At what pressure does the minimum direct gap of LuNbO4 (P-4m2) come to 2.09 eV, within 0.01 eV? I answered this with revTPSS calculations in VASP. The geometries come from an earlier relaxation with PBE. In practice, runs were possible at the following settings and no others: 0, 5, 15 and 20 GPa.

A first run was made at 0 GPa, and the result is 2.05 eV.

The first run used the setting at one end of the available range, and the value it gave was too low. This meant that only the settings on one side of it were left to try, so the next run used 5 GPa, which gave 2.09 eV. The result is within the tolerance of the target, so the search finished after two runs.